Among 11 crystals of three elements, we look for a refractive index of 1.700 within 0.030. Candidates are run one after another, with LDA in VASP 6.6.1.

Earlier calculations give the band gap of each candidate. They are listed below.

| candidate | structure | band gap (eV) |
|---|---|---|
| SiGeO4 | I4_1md | 3.3 |
| Li2TeO3 | Cc | 2.6 |
| LiTaO3 | R3c | 3.7 |
| ZrGe3O8 | P2/m | 1.5 |
| CsK2Cl3 | C2/m | 4.8 |
| CsK3Cl4 | Im-3m | 4.8 |
| YAlN2 | P3m1 | 1.9 |
| GaAgO2 | P6_3/mmc | 0.9 |
| YScO3 | P3m1 | 3.6 |
| ZrGeO4 | I-4m2 | 3.2 |
| Al3As2P | I-4m2 | 1.3 |

We use a trend from earlier results for crystals of three elements: where the band gap is larger, the refractive index is mostly lower.

1. First candidate: Al3As2P, with 3.018.
2. Since the result is too high, the next candidate has a larger band gap: CsK2Cl3, at 4.8 eV, giving 1.714.

This is the crystal we wanted. We stop here.